## Searching crystals of three elements for a target effective hole mass

Which of 10 crystals of three elements has an effective hole mass of 2.202 mₑ, within 0.050 mₑ? The effective hole mass is calculated for one candidate at a time with PBE+D3(BJ) in VASP. The structures were relaxed with r2SCAN before these calculations.

The candidates and their band gaps from earlier calculations are listed in the table.

```
candidate                   band gap (eV)
Al3AsP2 (P3m1)                       1.37
AlInS3 (Cc)                          1.73
Al2AsP (R3m)                         1.38
Ga2HgSe4 (I-4)                       1.00
CsPbI3 (cubic perovskite)            1.40
CsPbBr3 (cubic perovskite)           1.67
Al4GaP5 (Imm2)                       1.60
CaZn3F8 (Pm-3m)                      3.86
Al4Sb3As (R3m)                       0.44
Al5AsP4 (Imm2)                       1.43
```

Earlier results on crystals of three elements give a trend. Where the band gap is larger, the effective hole mass is mostly larger. The choice of candidate follows it. The search starts with Al4GaP5. The result is 0.323 mₑ. The result lies below the target. Next is CaZn3F8, with a larger band gap of 3.86 eV. It gives 2.190 mₑ. This is the crystal sought. The search took two runs.